## Biaxial strain in the (111) plane needed for a chosen mean nearest-neighbour distance in BaSrTi2O6 (Fm-3m)

This search finds the biaxial strain in the (111) plane for which the mean nearest-neighbour distance of BaSrTi2O6 (Fm-3m) equals 2.124 Å within 0.003 Å. Calculations: rigid-ion Morse, LAMMPS. The available settings are -3, -2, -1 and 0 %. No other settings can be run.

We start at 0 %. The result is 2.146 Å.

The value so far is too high. Since stretching a crystal usually moves its atoms apart, the next setting is -2 %. It gives 2.119 Å.

The results at -2 % and 0 % bracket the target. The run at -1 %, in between, gives 2.133 Å.

The search ends without a match. The target of 2.124 Å falls between the results for -2 % and -1 %, but both miss the tolerance. -2 % comes closest, at 2.119 Å. Linear interpolation gives about -1.6 % for the target.